The task is to find the share of Si replaced by Ge at which the lattice parameter c of ZrTiPd2Si4 (Pm) reaches 6.97 Å, within 0.01 Å. Calculations with r2SCAN in VASP 6.6.1 answer this. Calculations are available only at 0, 6.25, 12.5 and 25 %.

The starting point is 25 %. There the value is 7.08 Å. A value that is too high came from the first run. That run used a setting at the end of the range. The remaining candidates all lie on one side. 12.5 % comes next. The result is 7.05 Å. The value moved toward the target but did not reach it. A run further on, at 0 %, gives 6.98 Å. The tolerance is met. The search took three runs in total.

The runs described above are listed below in the order in which they were made.

| share replaced (%) | c (Å) |
|---|---|
| 25 | 7.08 |
| 12.5 | 7.05 |
| 0 | 6.98 |